We want to find the biaxial strain in the (10-10) plane at which YB2 (P6/mmm) has a phonon-limited resistivity at 300 K of 13.38 μΩ cm, give or take 0.07 μΩ cm. To do so, we run calculations with PBEsol in the unnamed code. The calculations can only be carried out at a fixed set of settings, namely -1.5, -0.75, 0, +0.75 and +1.5 %.

Starting at 0 %, the calculation returns 12.95 μΩ cm.

That is too low, and a single run does not show which way to move, so a second run is made at +0.75 %. It gives 13.37 μΩ cm.

That result lies within the tolerance, and the search ends here, after two runs.